The aim is to locate the share of Si replaced by Pb for which the lattice parameter a of Si3Sn (R3m) comes to 8.44 Å within 0.07 Å, using SevenNet-l3i5 in SevenNet. Only 0, 16.7, 50 and 100 % are available as settings for the runs.

A first calculation at 16.7 % comes out at 7.46 Å. The value is below the target. With only one run there is no way to know which direction helps, so a second calculation at 50 % follows and yields 7.88 Å.

Drawing a straight line through the two most recent points puts the target near 94 %, so the next run is at 100 %, the closest setting available, and it yields 8.41 Å. That meets the target within the tolerance, so we can stop here.